Tuning the product of resistivity and mean free path of RuO2 (rutile) by shear strain between [100] and [001]

Which shear strain between [100] and [001] gives RuO2 (rutile) a product of resistivity and mean free path of 11.720 ×10⁻¹⁶ Ω m², within 0.009 ×10⁻¹⁶ Ω m²? Runs with PBEsol in VASP settle it. The available settings are 0, +1.12, +2.25 and +3.38 %, and no others can be run.

The first run, at 0 %, gives 11.742 ×10⁻¹⁶ Ω m².

Starting at the extreme setting left a value that is too high. Every remaining setting lies on one side. The next run uses +2.25 % and gives 11.596 ×10⁻¹⁶ Ω m².

Since the target falls between 0 % and +2.25 %, a run at +1.12 % follows. It gives 11.720 ×10⁻¹⁶ Ω m².

The result lies within the tolerance, so no further run is needed.

For reference, the runs above are listed here in the order they were done.

| strain (%) | resistivity × mean free path (×10⁻¹⁶ Ω m²) |
|---|---|
| 0 | 11.742 |
| 2.25 | 11.596 |
| 1.12 | 11.720 |